Among 12 crystals of four elements, we look for one with a band gap of 1.89 eV, within 0.10 eV. Each candidate is calculated in turn with HSE06@PBE in GPAW 26.7.0. Each crystal structure had been relaxed with LDA beforehand.

For every candidate, the mean atomic mass is known in advance:

```
candidate   structure  mean atomic mass (u)
Cs4WSeO6           P3                    74
Hf2AgIrSn2        R3m                   149
GaBSbAs           R3m                    69
NaYAsBr           R3m                    67
Li3Zn2SbO6       C2/m                    31
ZnCd3Se2S2       Cmm2                    78
GaIn7As2P6         Pm                    76
Na2Bi2Se3S       Imm2                    92
CaCdSn2O4          Pm                    57
Ge2SnTe2Se       P3m1                   100
NbAlPb2O6      P4/mmm                    63
ZrSnPb2O6        P4mm                    72
```

Among crystals of four elements, a higher mean atomic mass has mostly gone with a smaller band gap in earlier results, and the search uses this.

First comes NbAlPb2O6, whose band gap is 2.28 eV. The result is above the target. We turn to ZrSnPb2O6, whose mean atomic mass is higher at 72 u, and obtain 3.44 eV. Against the rule of thumb, ZrSnPb2O6 lies further from the target. Other factors than the mean atomic mass play a part, and we go on. To lower the result, we choose Ge2SnTe2Se, whose mean atomic mass of 100 u is higher. The calculation gives 0.44 eV. Based on a straight line through the last two values, the target lies at a mean atomic mass of approximately 86 u. The closest candidate not yet calculated is Na2Bi2Se3S, at 92 u, and its result is 0.85 eV. The last two results, joined by a straight line, reach the target at a mean atomic mass of about 72 u. Next comes Cs4WSeO6, the closest left at 74 u, which gives 3.52 eV. A straight line through the last two results puts the target at a mean atomic mass of about 85 u. Of the remaining candidates, ZnCd3Se2S2 comes nearest, with 78 u, and it gives 1.90 eV. Its value matches the target of 1.89 eV within the tolerance, so this is the crystal the search looked for.